Which of 14 crystals that contain indium has a longitudinal speed of sound of 4.113 km/s, within 0.200 km/s? To answer this, candidates are calculated one after another with PET-OMAD-S in UPET 0.3.1.

The volume per atom of each candidate is known from earlier calculations and is listed in the table below.

| candidate | volume per atom (Å³) |
|---|---|
| ZnIn2Se4 (I-4) | 26.45 |
| LuAl2InAs4 (P4/mmm) | 20.60 |
| AlGa2In2N5 (C222) | 12.72 |
| ScInN2 (Pna2_1) | 14.79 |
| In2IBr (Cm) | 32.56 |
| Sc3GaIn2N6 (C2/m) | 11.40 |
| InSbTe2 (R-3m) | 30.54 |
| InPd3 (I4/mmm) | 15.65 |
| Al2Ga3In5Sb10 (Pm) | 31.60 |
| LiIn2BiSeS (Imm2) | 28.13 |
| Al2InBiAs2 (P3m1) | 27.05 |
| GaInAs2 (P3m1) | 25.50 |
| Al2InAs2N (I-4m2) | 19.11 |
| Sc2AlIn2N5 (R3m) | 11.14 |

The choice was guided by earlier results for crystals that contain indium, among which those with a larger volume per atom mostly have a lower longitudinal speed of sound. Al2InBiAs2 is calculated first, with a result of 3.799 km/s. Because this is too low, we move to a smaller volume per atom and calculate GaInAs2, whose volume per atom is 25.50 Å³. This gives 4.231 km/s. This crystal meets the target within the tolerance, which ended the search after two runs.